The question for this entry: at which strain along [001] under uniaxial stress does the uniaxial stress of GaInSbN (Pmc2_1) reach 1.942 GPa, within 0.300 GPa? We answer it with LDA calculations in SIESTA 5.4.2. Runs are possible only at -2, -1, +1 and +2 %.

Starting point: +2 %, which gives 2.524 GPa. Our last value was too high, and since more stretching needs more tensile stress, we know where to look next. The run at -1 % gives -1.212 GPa.

The target lies between the results at -1 % and +2 %, so the next run is at +1 %, between the two. It gives 1.253 GPa. Between the neighbouring settings +1 % and +2 % the result passes through 1.942 GPa, but neither run lands within the tolerance. The nearest is +2 % with 2.524 GPa. A straight line between the two results puts the crossing at about +1.5 %. No setting is found.